Searching among crystals that contain scandium for a given mean nearest-neighbour distance

Calculations with PET-OMAD-S, carried out in UPET for one candidate after another, are used to find which of 10 crystals that contain scandium has a mean nearest-neighbour distance of 2.867 Å within 0.040 Å.

Already available for all candidates is the mean atomic mass, listed in the following table.

```
candidate,structure,mean atomic mass (u)
Sc2GaInN4,R-3m,41.31
La2ScGa9,P-3m1,79.19
ScAl2GaB2N6,Cm,22.86
Sc2SiGeO7,Cm,27.51
ScAl6GaN8,Pm,24.29
Sc2GeSeS3,Imm2,48.24
La2Sc2Ga2InN7,Imm2,51.43
ScTa3Re2,Imm2,160.04
ScAlGaInSe6,R3,73.03
ScTaAlGaSi2,C2,63.13
```

For crystals that contain scandium, earlier results link a higher mean atomic mass to a larger mean nearest-neighbour distance in most cases. The choice of the next candidate follows this rule.

The search starts with Sc2GaInN4. Its mean nearest-neighbour distance is 2.212 Å. With the last value too low, La2ScGa9 is taken next, as its mean atomic mass (79.19 u) is higher. The calculation yields 2.871 Å. With this result inside the tolerance, the search among the crystals stops here.